## Finding the biaxial strain in the (001) plane that gives Ba2TaFeO6 (P4/mmm) a chosen volume per atom

For Ba2TaFeO6 (P4/mmm), we search for the biaxial strain in the (001) plane that gives a volume per atom of 13.48 Å³ within 0.02 Å³. The calculations use r2SCAN in VASP. Calculations are possible at -1.6, -0.8, 0, +0.8 and +1.6 % and at no intermediate or further settings.

Our first run uses +1.6 % and returns 13.71 Å³. The value so far is too high. Since stretching a crystal usually gives it more volume, the next run moves to 0 %, which gives 13.48 Å³. The result of 13.48 Å³ at 0 % satisfies the target, and we end the search after two runs.